For Mg2ZnO3 (P-3m1), the biaxial strain in the (0001) plane is sought at which the volume per atom comes to 9.248 Å³, with a tolerance of 0.020 Å³. Each run is an r2SCAN calculation in VASP. Calculations are available only at -2.4, -1.6, -0.8 and 0 %.

The initial run is made at 0 % and gives 9.406 Å³. It is known that stretching a crystal usually gives it more volume. Given a result that is too high, the search continued with -1.6 %, which gave 9.181 Å³. From a linear estimate through the last two points, the target lies at about -1.12 %. The next run therefore uses -0.8 % and gives 9.293 Å³. The search ends without a suitable setting. The target 9.248 Å³ lies between the results for the neighbouring settings -1.6 % and -0.8 %, but neither falls within the tolerance. The closest is -0.8 %, with 9.293 Å³, and a straight line between the two results reaches the target at about -1.12 %.